The aim is to find the pressure at which Si3SnO8 (Fmm2) has a lattice parameter c of 13.4423 Å, within 0.0200 Å. The lattice parameter c is calculated with PBE in GPAW. Only the settings 0, 1, 2, 3 and 4 GPa are accessible to the calculations.

A first calculation at 0 GPa gives 13.7365 Å. The current value is too high. Since pressure usually shortens the lattice parameters, the next run moves to 1 GPa, which gives 13.6484 Å. A straight line through the two latest results gives about 3.3 GPa. The nearest setting that can be used is 3 GPa. It gives 13.4388 Å. With this result inside the tolerance of the target, the search is complete.